Sought here is the number of layers at which GaInSe2 (P-3m1) attains a minimum direct gap of 0.66 eV, within 0.05 eV, as calculated with PBEsol+D3(BJ) in GPAW. Geometries come from an earlier relaxation with PBE+D3(BJ). At present, runs can be set up at 1, 2, 3 and 4 layers only.

The search begins at 3 layers, which gives 0.85 eV. Since the value is too high and the direction is not yet known, a second run follows at 4 layers, giving 0.69 eV. This lies within the tolerance, and the search ends here.